Using r2SCAN in the unnamed plane-wave code, we look for the biaxial strain in the (111) plane at which BeTe (zinc blende) has a density of 5.01 g/cm³, give or take 0.01 g/cm³. In this workflow the setting can take the values -0.8, 0, +0.8 and +1.6 % and nothing in between.

The search begins with a run at +0.8 %, which gives 4.95 g/cm³. So far the result is too low, and stretching a crystal usually lowers its density. The search therefore moves to -0.8 %, on the side that corrects this, and obtains 5.08 g/cm³.

The linear estimate from the last two runs is about +0.06 %, so the next run is at 0 %, the nearest available setting. It gives 5.01 g/cm³. That is close enough to 5.01 g/cm³ to fall within the tolerance, and the search stops after three runs.